We want to find, among 15 crystals that contain yttrium, one whose maximum zone-centre phonon frequency without LO shift is 579.11 cm⁻¹ to within 20.00 cm⁻¹. Each candidate is calculated in turn with PBE in VASP. Below, each candidate is shown with its mean atomic mass, known beforehand.

| candidate | mean atomic mass (u) |
|---|---|
| YInN2 (P3m1) | 58 |
| YAlO3 (R32) | 33 |
| YInN2 (P4/mmm) | 58 |
| YSc2InN4 (P4/mmm) | 44 |
| YSc3N (Pm-3m) | 48 |
| Y2TeS2 (I4_1md) | 74 |
| YPbPTe (P4/mmm) | 114 |
| Y3ZnTlP4 (P-43m) | 73 |
| YAl5N6 (R32) | 26 |
| YAlN2 (I4_1/amd) | 36 |
| YTaPb2O6 (P4/mmm) | 78 |
| Cs2LiYCl6 (Fm-3m) | 57 |
| Y2O3 (Pbcn) | 45 |
| LaY2ScO6 (R3) | 46 |
| LuYSe2F2 (R-3m) | 77 |

The choice is guided by a pattern seen in earlier results for crystals that contain yttrium: a higher mean atomic mass mostly comes with a lower maximum zone-centre phonon frequency without LO shift.

Starting with YInN2 (P4/mmm), the maximum zone-centre phonon frequency without LO shift is 444.67 cm⁻¹. Because the result is too low, we choose YSc2InN4 next, whose mean atomic mass of 44 u is lower. Its value is 607.78 cm⁻¹. A linear estimate based on the last two results points to a mean atomic mass of about 46 u. Among the candidates still open, LaY2ScO6 (46 u) is nearest, giving 569.08 cm⁻¹. Since the result agrees with the target value, 579.11 cm⁻¹, within the tolerance, this is the crystal we wanted.